A target minimum direct gap: choosing among crystals of space group R-3c

The task: among 9 crystals of space group R-3c, find one with a minimum direct gap of 7.779 eV, within 0.200 eV. Each candidate takes an HSE03 calculation in VASP 6.6.1, run one after another. The structures used here come from an earlier relaxation with PBEsol, a different method.

For guidance we use the mean atomic mass, which is known for all candidates:

```
candidate  mean atomic mass (u)
In2O3                     55.53
TiHgO3                    59.29
AlF3                      20.99
YAlO3                     32.78
LiTaO3                    47.18
Al2O3                     20.39
LiBiO3                    52.78
LiNbO3                    29.57
Ga2O3                     37.49
```

In earlier results for crystals of space group R-3c, the minimum direct gap mostly falls as the mean atomic mass rises, so a higher mean atomic mass points to a smaller minimum direct gap. This guides our choice. The calculation for YAlO3, the first candidate, gives 6.621 eV. The result is below the target, so we move to a lower mean atomic mass. The crystal LiNbO3, at 29.57 u, gives 3.606 eV. The rule of thumb fails for LiNbO3: its result moved away from the target. The mean atomic mass is not the whole story, so we go on. Since the value is too low, the next candidate has a lower mean atomic mass: Al2O3 with 20.39 u, giving 7.673 eV. That matches 7.779 eV closely enough, and we have found our crystal.